Lattice parameter b of H2C5S2N2 (P2_1/c) as a function of pressure

At which pressure does the lattice parameter b of H2C5S2N2 (P2_1/c) come to 5.641 Å, within 0.010 Å? Calculations with r2SCAN+D3(BJ) in the unnamed plane-wave code are used to answer this. The available settings are limited to 0, 2, 4 and 6 GPa.

At 0 GPa, the first calculation gives 5.768 Å. So far the result is too high. It is known that pressure usually shortens the lattice parameters. This points to 4 GPa as the next setting, and it gives 5.563 Å. The last two runs define a straight line that meets the target at about 2.5 GPa. Running at the nearest available setting, 2 GPa, gives 5.636 Å. With this result the target of 5.641 Å is met within the tolerance, after three runs in total.